### Finding the biaxial strain in the (001) plane that gives TiSi2 (Fddd) a target mean nearest-neighbour distance

For TiSi2 (Fddd), we look for the biaxial strain in the (001) plane that gives a mean nearest-neighbour distance of 2.5130 Å within 0.0006 Å, using LDA calculations in VASP. We restrict the calculations to the settings -2, -1, 0, +1 and +2 %, since the setup admits no others.

We begin with a run at 0 %. It gives 2.5105 Å. So far the value is too low. We know that stretching a crystal usually moves its atoms apart. The next run therefore uses +1 % and returns 2.5133 Å.

This is close enough to the target of 2.5130 Å, and the protocol ends after two runs. The runs bracket 2.5130 Å, and interpolation places it at approximately +0.89 %.